**Adjusting biaxial strain in the (001) plane to reach a chosen mean nearest-neighbour distance in ZrHfO4 (P-4m2)**

This search varies the biaxial strain in the (001) plane for ZrHfO4 (P-4m2). The target mean nearest-neighbour distance is 2.0833 Å, within 0.0010 Å. Each run is a calculation with LDA in the unnamed code. The available settings are 0, +0.8, +1.6 and +2.4 %. No other setting can be run.

First run at 0 %. Result: 2.0604 Å. The value is too low. We know that stretching a crystal usually moves its atoms apart. So we move to +1.6 %. The result is 2.0753 Å. From the last two runs, a straight line puts the target at about +2.46 %. At +2.4 %, the closest setting, the run gives 2.0830 Å. This is within the tolerance. The search ends.